We are looking for a crystal among 11 crystals that contain lutetium whose minimum direct gap is 0.83 eV to within 0.20 eV. The minimum direct gap is calculated for one candidate after another, using r2SCAN in the unnamed plane-wave code.

Earlier calculations already give the formation energy of each candidate, as listed in the following table.

| candidate | structure | formation energy (eV/atom) |
|---|---|---|
| KLuTi2O6 | Amm2 | -3.24 |
| Lu2YN3 | Immm | -2.04 |
| LuTaO4 | C2/c | -3.52 |
| LuMg2TaO6 | P4/mmm | -2.55 |
| KCaLuH6 | P-6m2 | -0.45 |
| LuYSc2O6 | Imm2 | -3.77 |
| LaLuO3 | R-3c | -3.74 |
| LuYSc8Ga2N12 | C2/m | -1.75 |
| Lu3YNi4Sb4 | P-43m | -0.97 |
| LuGaO3 | C2/m | -2.97 |
| LuAl2InO6 | P4/mmm | -2.75 |

To choose among the candidates, we relied on a trend seen in earlier results for crystals that contain lutetium: a higher formation energy mostly goes with a smaller minimum direct gap.

The calculation for LuGaO3, the first candidate, gives 3.46 eV.

That lies above the target, so we move to Lu3YNi4Sb4, which has a higher formation energy of -0.97 eV/atom. The calculation gives 0.33 eV.

The result is below the target. Following the rule of thumb, we turn to a lower formation energy and try LuYSc8Ga2N12 (-1.75 eV/atom), which gives 0.71 eV.

This crystal is therefore the one we set out to find, with 0.83 eV as the target, and no further candidates needed checking.